This search goes through 10 crystals of space group I4/mcm that contain hydrogen to find one with a band gap of 3.375 eV, within 0.300 eV. The band gap is calculated with PBEsol in VASP 6.6.1, one candidate at a time.

The table below collects the mean nearest-neighbour distance for all candidates, known from earlier calculations.

| candidate | mean nearest-neighbour distance (Å) |
|---|---|
| Th2AlH4 | 2.19 |
| K3CdH5 | 2.23 |
| LiHF2 | 1.41 |
| K3ZnH5 | 2.12 |
| CsHF2 | 1.63 |
| KHCl2 | 1.98 |
| Th2GaH4 | 2.20 |
| KHBr2 | 2.13 |
| KHF2 | 1.55 |
| Th2InH4 | 2.21 |

Since earlier results for crystals of space group I4/mcm that contain hydrogen show that a larger mean nearest-neighbour distance mostly comes with a smaller band gap, the mean nearest-neighbour distance gives us a hint about where to look. As a first try, KHCl2 gives 5.455 eV. That is too high, so next is a crystal with a larger mean nearest-neighbour distance: Th2GaH4, at 2.20 Å. It gives 0.000 eV. A straight line through the last two results puts the target at a mean nearest-neighbour distance of about 2.06 Å. Among the crystals left, K3ZnH5 comes nearest (2.12 Å), and it gives 3.512 eV. This is the crystal we were looking for, so the search is finished.